For ZrHfMo4 (F-43m), the question is at which pressure the lattice parameter a reaches 7.4383 Å, within 0.0090 Å. Calculations with MACE-MPA-0 in MACE answer it one run at a time. Only the following settings can be computed: 0, 5, 10 and 15 GPa.

The first run, at 0 GPa, gives 7.5736 Å. It is known that pressure usually shortens the lattice parameters. Because the result obtained so far is too high, the next run uses 10 GPa, and it yields 7.4574 Å. The direction was right and the step too small. At 15 GPa, further along, the result is 7.4130 Å. Two adjacent settings, 10 GPa and 15 GPa, produce results on opposite sides of 7.4383 Å, but both are too far from it to count. The search therefore finds no suitable setting. The closest result belongs to 10 GPa, at 7.4574 Å, and linear interpolation between the two puts the target near 12.2 GPa.

Taken together, the runs described above look like this, listed in the order they were performed.

| pressure (GPa) | a (Å) |
|---|---|
| 0 | 7.5736 |
| 10 | 7.4574 |
| 15 | 7.4130 |